At which thickness of a film with (100) faces does the minimum direct gap of SiO2 (rutile) reach 4.554 eV, within 0.003 eV? Calculations with PBE in ABINIT 10.8.3 answer this. Results can be obtained at 4.2, 6.4, 8.5 and 10.6 Å only.

The first run, at 10.6 Å, gives 4.540 eV. The first run used a setting at one end of the range. Its value was too low. Only settings on one side remain. The next run uses 8.5 Å. It gives 4.545 eV.

The value moved the right way but is still short of the target. Going on to 4.2 Å gives 4.623 eV. The runs at 4.2 Å and 8.5 Å bracket the target. The next run is at 6.4 Å, which lies between the two. It gives 4.552 eV. This is within the tolerance. The search ends.